Crystals of four elements: a search by elastic constant C33

Our task is to find, among 10 crystals of four elements, a crystal whose elastic constant C33 is 247.5 GPa, within 20.0 GPa. We use PBEsol in the unnamed code and calculate one candidate after another. Each candidate's volume per atom is known from earlier calculations, as shown in this table:

| candidate | structure | volume per atom (Å³) |
|---|---|---|
| Al4Co2RhRu | I4/mmm | 12.24 |
| CoNiCuMo | I-4m2 | 11.62 |
| Na2LiCuS2 | P-6m2 | 17.43 |
| HfNbCN | I4_1md | 11.29 |
| TiTaCN | P-6m2 | 10.52 |
| Mg2Zn2Te3Se | R3m | 28.98 |
| CoNi2Mo2Si4 | P3m1 | 13.73 |
| Al3NiIrRu | P3m1 | 12.79 |
| YSc2GaN4 | I4/mmm | 11.68 |
| La2SnPbO6 | R-3 | 15.88 |

Here is a helpful pattern from earlier results: among crystals of four elements, the elastic constant C33 mostly falls as the volume per atom rises. So we let the volume per atom guide our choice.

The first candidate is Al4Co2RhRu, which gives 364.4 GPa. The value is above the target. We move to a larger volume per atom and pick La2SnPbO6, with 15.88 Å³, which gives 116.5 GPa. With a straight line through the last two results, the target should be at a volume per atom of about 13.96 Å³. Nearest to that among the rest is CoNi2Mo2Si4, at 13.73 Å³, which gives 292.9 GPa. This search ends without finding the crystal we wanted. According to the results so far and the rule we used to choose candidates, its volume per atom should lie between 13.73 Å³ and 15.88 Å³. None of the untried candidates has a volume per atom in that range. Over all three runs, the closest result was the one for CoNi2Mo2Si4, at 292.9 GPa.